The task is to find the biaxial strain in the (001) plane at which the in-plane stress of Al5SbAs4 (I-4m2) reaches 0.933 GPa, within 0.100 GPa. This is determined by calculations with PBEsol in Quantum ESPRESSO. Only the settings -1, -0.5, +0.5 and +1 % can be run.

The first run, at +0.5 %, gives 0.498 GPa. The current result is too low. Since more stretching needs more tensile stress, the next run uses +1 %, on the side this indicates. It gives 0.978 GPa. The result is within the tolerance, so no further runs are needed. Total: two runs. An interpolation between the runs places the exact value of 0.933 GPa near +0.953 %.